Using SIESTA with PBEsol, we screen 12 crystals that contain calcium one by one for a formation energy of −2.894 eV/atom within 0.100 eV/atom. Each candidate's mean nearest-neighbour distance, taken from earlier calculations, is listed in the table.

| candidate | mean nearest-neighbour distance (Å) |
|---|---|
| Ca2CdH6 (I4/mmm) | 2.067 |
| Ca2Si3Pb3 (P-4m2) | 3.149 |
| CaMgSnPBr3 (Pmmm) | 2.834 |
| Ca3Li (Cu3Au type) | 3.703 |
| Ca2ZrHfO6 (P4/mmm) | 2.205 |
| CaLaBi (Cmm2) | 3.238 |
| Ca2CuCl2O2 (I4/mmm) | 2.311 |
| SrCaZrRuO6 (Pmmm) | 2.137 |
| CaMoO3 (Cmcm) | 2.082 |
| Ba2CaZrHf2O9 (Amm2) | 2.180 |
| CaHgBi (half-Heusler) | 3.089 |
| CaMoPb2O6 (Fm-3m) | 2.142 |

Among crystals that contain calcium, a larger mean nearest-neighbour distance has mostly gone with a higher formation energy in earlier results, and this guides the search.

We start with Ba2CaZrHf2O9, whose formation energy comes out as −3.591 eV/atom. Too low. A larger mean nearest-neighbour distance is needed, so Ca2CuCl2O2 (mean nearest-neighbour distance 2.311 Å) is calculated, giving −2.267 eV/atom. From a straight line through the last two points, the target lies at a mean nearest-neighbour distance near 2.249 Å. We calculate Ca2ZrHfO6 (2.205 Å) and obtain −3.378 eV/atom. The search ends without a match. The results so far and the guiding rule place the wanted mean nearest-neighbour distance between 2.205 Å and 2.311 Å, but no untried candidate falls in this interval. The closest result is that of Ca2ZrHfO6, at −3.378 eV/atom.